## Screening crystals that contain mercury for a chosen bulk modulus

I look among 12 crystals that contain mercury for one with a bulk modulus of 33.61 GPa, to within 1.00 GPa. Each candidate is calculated in turn with PBEsol in GPAW 26.7.0.

Table of formation energy for the candidates, taken from earlier calculations:

| candidate | structure | formation energy (eV/atom) |
|---|---|---|
| Be3HgS4 | P-43m | -0.7904 |
| NaHgP | P6_3mc | -0.2045 |
| Hg4TeSe3 | P-43m | -0.2094 |
| HgTe | P3_121 | -0.0842 |
| CdHg2Se3 | Cmc2_1 | -0.3363 |
| ZnHg2Se3 | I-4m2 | -0.3611 |
| Cd3HgTe3S | Pm | -0.3416 |
| Cd2HgTeS2 | P3m1 | -0.4172 |
| MgHgS2 | P3m1 | -0.8160 |
| AlAgHg2Te4 | I-42m | -0.2314 |
| Cs4HgP2 | R-3m | -0.3867 |
| CdHgSeS | P3m1 | -0.4103 |

Earlier results for crystals that contain mercury show that those with a higher formation energy mostly have a lower bulk modulus. I use this to choose the next candidate.

The first crystal I calculate is Hg4TeSe3, with a bulk modulus of 49.01 GPa.

Too high. I switch to a higher formation energy, choosing HgTe at -0.0842 eV/atom: 32.51 GPa.

Below target, so I go to NaHgP, with a lower formation energy of -0.2045 eV/atom, and get 33.44 GPa.

This is the crystal sought. Search finished after three runs.